# Which value of the share of In replaced by Al brings In6As5P (Pm) to the wanted volume per atom

I wanted to find the share of In replaced by Al at which In6As5P (Pm) has a volume per atom of 25.402 Å³ (tolerance 0.500 Å³), so I ran VASP with PBEsol at several settings. Of all the settings, only 0, 16.7, 66.7, 83.3 and 100 % are open to me for runs.

Starting at 100 %, I got a value of 22.492 Å³. The value from my first run was too low, and that run had used the last setting available in that direction. That left one side only, so I tried 83.3 % and got 23.284 Å³. Following a straight line through the last two results, I expected the target near 39 %. So I tried 16.7 %, the nearest setting, and got 26.769 Å³. The last two runs, joined by a straight line, point to about 43 %. I went with 66.7 %, the closest I could do, which gave 24.089 Å³. I could not find a setting within the tolerance. The target, 25.402 Å³, lies between what I got for 16.7 % and for 66.7 %, which are next to each other in the list. 66.7 % is closer, with 24.089 Å³, and linear interpolation suggests the target would be reached near 42 %.